Adjustment of biaxial strain in the (001) plane to reach a specified minimum direct gap for ZrTiPb2O6 (I4mm)

A target minimum direct gap of 3.31 eV for ZrTiPb2O6 (I4mm), within 0.01 eV, is approached by varying the biaxial strain in the (001) plane, with each run computed using r2SCAN in VASP 6.6.1. Only the settings -2.4, -1.6, -0.8 and 0 % were accessible to the calculations.

An initial run at 0 % yields 3.03 eV. The value from the first run at an extreme setting was found to be too low, which left settings on one side only. -1.6 % was taken next and gave 3.27 eV. The last step went in the right direction but not far enough, so -2.4 % is tried next, giving 3.33 eV. No setting meets the tolerance. The neighbouring settings -2.4 % and -1.6 % give results either side of the target of 3.31 eV, but neither lies close enough. The nearer is -2.4 %, with 3.33 eV, and a straight line between the two results reaches 3.31 eV at about -2.13 %.

The runs are summarized below in chronological order.

| strain (%) | minimum direct gap (eV) |
|---|---|
| 0 | 3.03 |
| -1.6 | 3.27 |
| -2.4 | 3.33 |